The question is which of 14 crystals of space group P-4m2 has a minimum direct gap of 0.7 eV, within 0.1 eV. The minimum direct gap is calculated with PBEsol in Quantum ESPRESSO, one candidate after the other.

For each candidate, the mean nearest-neighbour distance is known from earlier calculations. The table shows these values.

| candidate | mean nearest-neighbour distance (Å) |
|---|---|
| CsTiCuN2 | 2.215 |
| AlBN2 | 1.693 |
| NaTiCuN2 | 2.108 |
| ScAl5N6 | 1.919 |
| Cd2SeS | 2.561 |
| RbTiCuN2 | 2.187 |
| KTiCuN2 | 2.161 |
| Al4As3P | 2.427 |
| Be4Te3Se | 2.364 |
| ZnPbS2 | 2.471 |
| LaNbO4 | 2.152 |
| KLiSnN2 | 2.242 |
| Al3InP4 | 2.392 |
| MgHgS2 | 2.472 |

Earlier results for crystals of space group P-4m2 show that those with a larger mean nearest-neighbour distance mostly have a smaller minimum direct gap. This guides the choice.

We start with LaNbO4. It gives 2.1 eV. The result is above the target. Next is Cd2SeS, whose mean nearest-neighbour distance is larger, at 2.561 Å. It gives 0.7 eV. This is the one that was looked for. The search stops after two runs.